We look among 12 crystals of space group Pc for one whose band gap equals 1.11 eV to within 0.20 eV. Each candidate in turn receives an r2SCAN calculation in VASP.

For each candidate, the mean nearest-neighbour distance is already known from previous calculations. The table collects these values.

```
candidate  mean nearest-neighbour distance (Å)
ZnCd2HgS4                                 2.44
ZnAg2SiO4                                 1.85
Ga4SnSe7                                  2.43
HfVO4                                     1.90
Li2AlGaO4                                 1.83
Sc3InO6                                   2.08
Ti2SiGe3                                  2.58
ZrWO4                                     2.05
ZrTiO4                                    1.92
TaNbP2                                    2.53
YTaSiGe                                   2.61
Cu3AsSe4                                  2.38
```

The choice of the next candidate follows a trend seen in earlier results for crystals of space group Pc: a larger mean nearest-neighbour distance mostly comes with a smaller band gap.

The search starts with HfVO4. Its band gap is 0.42 eV. The value lies below the target. We therefore choose Li2AlGaO4, with a smaller mean nearest-neighbour distance of 1.83 Å, and obtain 4.92 eV. This result is too high, so we turn to a crystal with a larger mean nearest-neighbour distance: ZnAg2SiO4, whose mean nearest-neighbour distance is 1.85 Å. It gives 1.01 eV. The result meets the target of 1.11 eV, so this crystal is the one sought.